## Share of Se replaced by S and the band gap of RbBSe3 (P2_1/c)

This part of the data set records a search for the share of Se replaced by S that brings the band gap of RbBSe3 (P2_1/c) to 1.988 eV, to within 0.040 eV, using calculations with r2SCAN in GPAW. The settings available for runs are 0, 25, 58.3, 83.3 and 100 %, and each run uses exactly one of them.

At 100 %, the starting point, the calculation yields 2.691 eV. The search began at one end of the settings, where the result turned out too high. Only one direction was left open after that, and the following run, at 58.3 %, gave 2.249 eV. From a straight line through the previous two points, the target should lie at about 34 %. The run at 25 %, the closest setting available, returns 2.002 eV. This meets the target of 1.988 eV within the tolerance, and the search stopped after three runs in total.

Each run mentioned in this section appears in the table below, arranged in the order of execution.

```
share replaced (%)	band gap (eV)
100	2.691
58.3	2.249
25	2.002
```